### Volume per atom of CdHgS2 (R3m) as a function of share of Cd replaced by Mg

The volume per atom of CdHgS2 (R3m) depends on the share of Cd replaced by Mg. The setting at which it reaches 24.01 Å³, within 0.07 Å³, is located here by calculations with PET-OMAD-S in UPET. Only the settings 0, 33.3, 66.7 and 100 % are accessible to calculation.

The initial run is made at 33.3 %. It gives 24.61 Å³. This is too high. Since a single run does not show in which direction to proceed, a second run is made at 100 %. It gives 23.85 Å³. Since the results at 33.3 % and 100 % lie on either side of the target, a setting between them, 66.7 %, is chosen next. The value obtained is 24.22 Å³. The target of 24.01 Å³ lies between the results for the neighbouring settings 66.7 % and 100 %, but neither result is within the tolerance. The closer of the two is 100 %, with 23.85 Å³. A straight line between the two results reaches the target at about 86 %.